Finding the pressure that gives LiZnPS4 (I-4) a chosen lattice parameter a

Using PET-MAD-S 1.6+D3(BJ) in UPET 0.3.1, we look for the pressure at which the lattice parameter a of LiZnPS4 (I-4) equals 5.462 Å to within 0.010 Å. Only the settings 0, 1.5, 3 and 4.5 GPa can be computed, and the search is restricted to these values.

The first run, at 0 GPa, gives 5.702 Å. The result so far is too high, and pressure usually shortens the lattice parameters. On that basis the search continues with 3 GPa, which returns 5.532 Å. A linear estimate from the last two runs puts the target near 4.2 GPa. We run at 4.5 GPa, the closest setting available, and get 5.465 Å. That is close enough to the target of 5.462 Å, and the search stops after three runs.